My question here is simple: what biaxial strain in the (001) plane brings the band gap of GeSnO4 (P2_1/c) to 0.83 eV, give or take 0.01 eV? To find out, I ran PBE+D3(BJ) calculations in VASP 6.6.1. The geometries were relaxed beforehand, using PBE. The settings available to me were limited to -0.8, 0, +0.8 and +1.6 %.

I started at +0.8 % and got 0.70 eV. That is too low, and one run does not tell me which way to go, so I tried +1.6 % next. It gives 0.65 eV. Drawing a straight line through the last two results, I expect the target near -1.28 %. I ran the closest available setting, -0.8 %, and got 0.83 eV. That is close enough to the target of 0.83 eV, so the search ends after three runs.

The table below lists every run I have just described, in the order in which I carried them out.

| strain (%) | band gap (eV) |
|---|---|
| 0.8 | 0.70 |
| 1.6 | 0.65 |
| -0.8 | 0.83 |